Which of 9 crystals that contain nickel has a Debye temperature of 427.32 K, within 10.00 K? Candidates are calculated one at a time, using MACE-MPA-0 in MACE.

Below, each candidate appears with its known mean atomic mass.

| candidate | mean atomic mass (u) |
|---|---|
| TiNiGe (P-62m) | 59.73 |
| NiRuSi2 (P2_1) | 53.98 |
| LiNi3Cu3Ge (Amm2) | 55.79 |
| MnFe5Co2NiPt (Pm) | 70.58 |
| Li3Ni2SbO6 (C2/c) | 29.66 |
| Co2NiB (Pnma) | 46.84 |
| MnNi4Cu3 (I4/mmm) | 60.04 |
| In2NiAg (P2/m) | 99.05 |
| InNiAuSn (P3m1) | 122.30 |

The choice is guided by earlier results for crystals that contain nickel. There, a higher mean atomic mass usually means a lower Debye temperature.

Candidate one is InNiAuSn. Result: 213.42 K. The result falls short of the target. So the search moves to a lower mean atomic mass, picking MnFe5Co2NiPt (70.58 u). The result is 349.24 K. By a linear estimate, the target lies near a mean atomic mass of 40.85 u. The next candidate is Co2NiB (46.84 u), the closest left. It gives 529.79 K. The linear estimate calls for a mean atomic mass near 60.31 u. The closest remaining candidate is MnNi4Cu3, with 60.04 u. The result is 433.02 K. This is the crystal that was looked for. The search took four runs.